Finding a crystal with a set maximum zone-centre phonon frequency without LO shift among crystals of space group P-4m2

We searched 15 crystals of space group P-4m2 for a maximum zone-centre phonon frequency without LO shift of 388 cm⁻¹ within 20 cm⁻¹, running PBEsol in the unnamed code on one candidate at a time. Below is the mean atomic mass of each candidate, which was known before the search.

```
candidate,mean atomic mass (u)
AlGa7N8,39.19
Hf2AgSb3,138.36
Ca2CdSe2F2,55.50
Al2GaInSb4,90.69
V2AgSb3,95.84
Al2W5Mo,133.64
Al2Ni3Cu3,52.59
HfTiO4,48.39
AlGa2AsN4,37.17
Zn2SeS,60.45
ZrTiCo2As2,67.80
MgZnS2,38.45
NbBiO4,60.98
GaInN2,53.14
ZrTiCo2P2,53.15
```

For crystals of space group P-4m2, a higher mean atomic mass had mostly come with a lower maximum zone-centre phonon frequency without LO shift in earlier results, so the search followed that trend.

For the first candidate, Ca2CdSe2F2, the maximum zone-centre phonon frequency without LO shift came out as 327 cm⁻¹. To bring the value up, we picked HfTiO4, with a lower mean atomic mass of 48.39 u, and obtained 691 cm⁻¹. From a straight line through the two latest results, the target lay near a mean atomic mass of 54.31 u. We took ZrTiCo2P2, at 53.15 u, and obtained 391 cm⁻¹. With this result the crystal was identified, and the search was complete.